I ran r2SCAN in the unnamed plane-wave code to find the pressure at which Ba2TaBiO6 (R-3) reaches a mean nearest-neighbour distance of 2.16 Å. The tolerance was 0.01 Å. The settings available to me are 0, 5, 10, 15 and 20 GPa, and nothing in between.

Starting at 0 GPa, I got 2.18 Å. Right now the value is too high. Since pressure usually brings the atoms closer together, I moved to 5 GPa. The value there is 2.16 Å. This is close enough to 2.16 Å. The search ends after two runs.